The task is to find, among 13 crystals that contain ruthenium, a crystal with a Fermi velocity of 2.50 ×10⁵ m/s, give or take 0.20 ×10⁵ m/s. Calculations with LDA, carried out in VASP, are made for one candidate after another. Before these calculations, the crystal structures had been relaxed with a different method, namely PBE. Below, the candidates are listed together with their mean atomic mass, which is already known.

| candidate | structure | mean atomic mass (u) |
|---|---|---|
| IrRu | WC type | 147 |
| CdRuSbP | R3m | 92 |
| Fe2NiRu | P4/mmm | 68 |
| MgRuP2 | R3m | 47 |
| VRuN2 | P4/mmm | 45 |
| CoPdRu2 | P4/mmm | 92 |
| HgRuBiP | R3m | 135 |
| CdRuAsP | R3m | 80 |
| NiCu2Ru | Cm | 72 |
| Ni3Ru | R-3m | 69 |
| CuRu | C2/m | 82 |
| TiRu | CsCl type | 74 |
| RhRu | CsCl type | 102 |

Among crystals that contain ruthenium, a higher mean atomic mass has mostly gone together with a higher Fermi velocity in earlier results, and the search uses this to decide which candidate to try.

The search begins with CdRuAsP, which yields 4.15 ×10⁵ m/s. Being above the target, the result points toward a lower mean atomic mass, so we calculate MgRuP2 (47 u) and find 3.41 ×10⁵ m/s. That result is too high, so a crystal with a lower mean atomic mass comes next: VRuN2, whose mean atomic mass is 45 u. It gives 2.50 ×10⁵ m/s. With that, the search is over, since this crystal matches the target within the tolerance after three runs.